Finding the pressure that gives Ca2SiO4 (I4/mmm) a target mean nearest-neighbour distance

Here I determine, with HSE06 calculations in VASP, the pressure at which Ca2SiO4 (I4/mmm) has a mean nearest-neighbour distance of 1.927 Å within 0.003 Å. I could only run the calculations at 0, 4, 8 and 16 GPa.

At 0 GPa, the first result is 1.943 Å. The value so far is too high. Since pressure usually brings the atoms closer together, I moved to 8 GPa, which gave 1.915 Å.

A linear estimate gives about 4.6 GPa. The nearest setting to that is 4 GPa, where the result is 1.928 Å. This is within the tolerance, so I stopped after three runs.